Using GPAW 26.7.0 and PBEsol, we search for the biaxial strain in the (100) plane at which Hf2TiCrN4 (Pmm2) reaches a mean nearest-neighbour distance of 2.127 Å within 0.001 Å. Calculations are available only at the following settings: -1.6, -0.8, 0, +0.8 and +1.6 %.

The first run, at 0 %, gives 2.124 Å.

The value so far is too low. Because stretching a crystal usually moves its atoms apart, the next setting should lie on the side this indicates, so we try +0.8 %. It gives 2.127 Å.

Here the result meets the target within the tolerance, and the search is complete after two runs.